Exercise: at which biaxial strain in the (001) plane does the volume per atom of MgPb2TeO6 (Fm-3m) reach 12.57 Å³, within 0.02 Å³? We answer this with calculations using PBEsol in the unnamed plane-wave code. The runs can be done at -0.75, 0, +0.75 and +1.5 %. No other settings are possible.

We start at 0 %. The result is 12.67 Å³. The value so far is too high. We know that stretching a crystal usually gives it more volume. So the next setting is −0.75 %, on the side this points to. It gives 12.56 Å³. This meets the target of 12.57 Å³ within the tolerance. The search took two runs.